The question is which of 13 crystals that contain molybdenum has a volume per atom of 20.7 Å³, within 0.3 Å³. The volume per atom is calculated with r2SCAN+D3(BJ) in VASP, one candidate after the other. Each candidate's mean atomic mass is already known. It is listed below.

```
candidate,mean atomic mass (u)
Mo2SeS3 (Pm),61.18
TaMoS4 (P-3m1),67.52
NbMo3Se2S6 (Pm),60.92
Mo2TeSe2S (Cm),84.92
Mo4Se5S3 (Cm),72.90
TaMo3TeS7 (Cm),68.40
WMoTe4 (P2_1/m),131.70
MoO3 (Ama2),35.99
WMoTeS3 (Pm),83.93
ZrMo3S8 (P-6m2),52.96
ZrHfMo4O16 (C2/m),41.34
ReMoS4 (Cc),68.40
WMoTe2Se2 (P3m1),115.49
```

For crystals that contain molybdenum, earlier results link the two properties. Those with a higher mean atomic mass mostly have a larger volume per atom. The next candidate is chosen on this basis. First candidate: WMoTe2Se2. Result: 22.9 Å³. Too high. We pick a candidate with a lower mean atomic mass, Mo2TeSe2S (84.92 u). The result is 20.9 Å³. This crystal is the match. The search took two runs.